Target minimum direct gap among crystals that contain germanium

The question here is which of 11 crystals that contain germanium has a minimum direct gap of 3.400 eV, to within 0.200 eV. We calculate the minimum direct gap for one candidate at a time with PBEsol in GPAW. Earlier calculations provide the mean nearest-neighbour distance for every candidate, shown here.

| candidate | structure | mean nearest-neighbour distance (Å) |
|---|---|---|
| In2Cd3GeO8 | Cm | 2.04 |
| K2Ge2I3Br3 | Cm | 2.83 |
| Hf2GeO6 | C222 | 1.84 |
| GeC | wurtzite | 1.98 |
| Mg2TiGeO6 | R3 | 1.91 |
| Ge2SiN4 | R3m | 1.87 |
| Y2SiGeO7 | Cm | 1.79 |
| HfGe2N4 | R3m | 1.98 |
| K2GeSnCl6 | Pm | 2.59 |
| RuGe | zinc blende | 2.35 |
| Hf3GeO8 | P2/m | 2.00 |

Previous results for crystals that contain germanium point to a trend: a larger mean nearest-neighbour distance mostly comes with a smaller minimum direct gap. The search follows this trend.

We start with GeC, which gives 2.853 eV. Since the value is too low, a crystal with a smaller mean nearest-neighbour distance comes next. That is Hf2GeO6, at 1.84 Å, and it yields 4.585 eV. The linear estimate from the last two results is a mean nearest-neighbour distance of about 1.94 Å. The closest remaining candidate is Mg2TiGeO6, at 1.91 Å, which gives 3.334 eV. This is the crystal we were looking for, so the search ends here.